We searched for the pressure that gave Sr2ZrTiO6 (P4/mmm) a mean nearest-neighbour distance of 2.1262 Å, within 0.0010 Å. The calculations used PBEsol in Quantum ESPRESSO. The answer had to come from runs at 0, 1.5, 3 and 6 GPa. Those were the only settings allowed.

A first run at 0 GPa came out at 2.1320 Å. So far the result was too high. It is known that pressure usually brings the atoms closer together. That pointed to 3 GPa as the next setting. The run gave 2.1211 Å. Fitting a straight line to the last two points gave about 1.6 GPa. At 1.5 GPa, the nearest available setting, the value was 2.1264 Å. That met the tolerance. The search was over after three runs.